Finding the share of N replaced by C that gives ScN (rock salt) a chosen transverse speed of sound

We seek the share of N replaced by C at which ScN (rock salt) has a transverse speed of sound of 4.887 km/s, to within 0.060 km/s, and determine it with PBE calculations in the unnamed code. Only a discrete set of settings can be examined here, namely 0, 25, 50 and 75 %.

Starting at 50 %, we find 5.289 km/s. That lies above the target, but from one point we cannot yet tell the direction. A second run at 25 % gives 5.687 km/s. A straight line through the last two runs reaches the target at about 75 %. The nearest setting available is 75 %, which gives 4.847 km/s. With this result inside the tolerance, the search is complete. It took three runs.